**Adjusting the pressure to reach a set volume per atom in HfSi3C4 (P3m1)**

The pressure at which the volume per atom of HfSi3C4 (P3m1) attains 10.71 Å³, within 0.05 Å³, was located by means of r2SCAN calculations in VASP. Runs are available at 0, 5, 10, 15 and 20 GPa and at no other settings.

An initial calculation at 0 GPa returned 11.64 Å³.

The next setting, 10 GPa, was selected on physical grounds: the value so far was too high, and pressure lowers the volume per atom. This run gave 11.12 Å³.

The last two results, joined by a straight line, point to about 17.9 GPa. A calculation at the nearest available setting, 20 GPa, gave 10.69 Å³.

The result is within the tolerance, and no further runs were needed. In total the search took three runs.